The task is to find, among 13 crystals that contain indium, a crystal with a formation energy of -0.40 eV/atom, to within 0.05 eV/atom, calculating one candidate at a time with PBE in VASP 6.6.1.

Each candidate's mean atomic mass is already available, as listed here:

| candidate | structure | mean atomic mass (u) |
|---|---|---|
| Sc4In2BN7 | Imm2 | 37.0 |
| ScIn3N4 | Cm | 55.7 |
| InCu2AuSn2 | I4mm | 112.7 |
| GaInO2 | Cmmm | 54.1 |
| Sc3ZrGaIn | P3m1 | 68.4 |
| AlInP6O18 | P1 | 23.7 |
| InAgSeO | P3m1 | 79.4 |
| ScAl2In2N5 | C2/m | 39.9 |
| ScInAg2 | Heusler | 93.9 |
| LaMg2In9 | P-3m1 | 101.7 |
| AlGa2InSe6 | Cm | 75.5 |
| GaInCu2O4 | P-6m2 | 47.0 |
| TbV6In4Ge2 | P6/mmm | 82.2 |

For crystals that contain indium, earlier results show that the mean atomic mass and the formation energy mostly rise together, with a higher mean atomic mass going along with a higher formation energy, and that guides the search. First up is AlInP6O18, which gives -2.22 eV/atom. Since that is too low, LaMg2In9, with a higher mean atomic mass of 101.7 u, is next. Result: -0.15 eV/atom. Following a straight line through the last two results lands at a mean atomic mass near 92.3 u. ScInAg2, at 93.9 u, is the nearest remaining match, and it gives -0.31 eV/atom. Drawing a straight line through the last two points, the target should sit near a mean atomic mass of 89.5 u. The closest remaining candidate is TbV6In4Ge2, at 82.2 u, which gives -0.15 eV/atom. The result for TbV6In4Ge2 moved away from the target, against the rule of thumb, so the mean atomic mass isn't the whole story. Still, the search goes on. We're above the target, so we pick Sc3ZrGaIn, whose mean atomic mass of 68.4 u is lower. That gives -0.39 eV/atom. That settles it: this crystal is the one we were looking for.